Which of the crystals of space group P3m1 that contain carbon has the wanted minimum direct gap?

In this exercise, the minimum direct gap of 12 crystals of space group P3m1 that contain carbon is calculated one at a time with r2SCAN in VASP 6.6.1 until one comes within 0.1 eV of 1.2 eV. The crystal structures were relaxed beforehand with PBE, a different method from the one used for these values. For every candidate, the mean atomic mass is already available:

\begin{tabular}{lr}
\hline
candidate & mean atomic mass (u) \\
\hline
Si2PbC3 & 49.90 \\
Si4GeC5 & 24.50 \\
HfSi4C5 & 35.09 \\
Sn3CO8 & 41.34 \\
Si5SnC6 & 27.60 \\
Sc2CS & 33.50 \\
Si2SnC3 & 35.15 \\
Si3CO8 & 18.69 \\
Al2CS & 24.51 \\
ZrSiC2 & 35.83 \\
Li3LaSeC & 41.79 \\
BaCd2SeC & 90.63 \\
\hline
\end{tabular}

For crystals of space group P3m1 that contain carbon, the mean atomic mass and the minimum direct gap mostly move in opposite directions in earlier results, with a higher mean atomic mass going with a smaller minimum direct gap. The choice below follows this. The search begins with Si4GeC5, whose minimum direct gap is 3.3 eV. With the value above the target, Si2PbC3 is chosen for its higher mean atomic mass of 49.90 u. It yields 1.0 eV. A straight line through the last two results puts the target at a mean atomic mass of about 47.69 u. Among the candidates left, Li3LaSeC comes nearest (41.79 u), and it gives 2.0 eV. After three runs, the search stops without a match. The results so far and the rule behind the search say that the wanted crystal should have a mean atomic mass between 41.79 u and 49.90 u. None of the untried candidates falls in that range. The closest result was that of Si2PbC3, with 1.0 eV.